Screening crystals that contain germanium for a target maximum zone-centre phonon frequency without LO shift

Which of 10 crystals that contain germanium has a maximum zone-centre phonon frequency without LO shift of 253.2 cm⁻¹, within 8.0 cm⁻¹? We calculate the maximum zone-centre phonon frequency without LO shift one candidate at a time with GFN1-xTB in tblite.

We list the known mean atomic mass for each candidate here.

```
candidate,mean atomic mass (u)
Si6GeSn (R3m),45
Si3Ge4Sn (P-43m),62
Ge7Sn5 (P3),92
Co2Ni2Si3Ge (Pm),49
Ge6SnPb (Pm),95
Si3GeSn6 (Cm),87
Si5Ge (I-4m2),36
SiGe2Sn3 (Cm),88
Si2Ge3C (P3m1),48
Si4GeSn3 (R3m),68
```

For crystals that contain germanium, earlier results suggest that the maximum zone-centre phonon frequency without LO shift is mostly lower where the mean atomic mass is higher, and the search follows this trend.

The first candidate is Ge6SnPb, with a maximum zone-centre phonon frequency without LO shift of 234.8 cm⁻¹.

The value is too low, and Ge7Sn5, having a lower mean atomic mass of 92 u, is therefore examined. It gives 247.9 cm⁻¹.

That matches the target of 253.2 cm⁻¹, so this is the crystal sought.